**Which thickness of a film with (001) faces gives Na2S (Pnma) the surface energy we want?**

The task is to find the thickness of a film with (001) faces at which Na2S (Pnma) has a surface energy of 0.680 J/m², within 0.004 J/m². I use MACE-MPA-0+D3(BJ) in MACE for the calculations. For this exercise, runs are possible at 4.2, 8.3, 12.5 and 16.6 Å only.

My first run, at 4.2 Å, gives 0.575 J/m².

Because the first setting was already the last one available in its direction, a value that is too low leaves me with one side to search. I pick 8.3 Å and obtain 0.678 J/m².

This is within the tolerance of the target, so I stop here after two runs.